We want the biaxial strain in the (0001) plane at which CuSn (NiAs type) has a Drude plasma energy of 8.216 eV, within 0.006 eV. To find it, runs are made with r2SCAN in the unnamed plane-wave code. Calculations can be run only at the following settings: -2.4, -1.2, 0, +1.2 and +2.4 %.

The search starts at −2.4 %. The result there is 8.335 eV. With the first setting already at the limit of the range and its result too high, every remaining candidate lies on one side. Next in line is 0 %, with a result of 8.250 eV. Drawing a straight line through the last two results, we expect the target at about +1.0 %. The nearest setting we can use is +1.2 %. It gives 8.249 eV.

Moving in the same direction, since the last step did not go far enough, we try +2.4 % and obtain 8.213 eV. This is within the tolerance of the target, and the search is complete. Between the runs, the value should equal 8.216 eV exactly at about +2.30 %, by interpolation.

Below, the runs just described are listed in the order in which they took place.

```
strain (%),Drude plasma energy (eV)
-2.4,8.335
0,8.250
1.2,8.249
2.4,8.213
```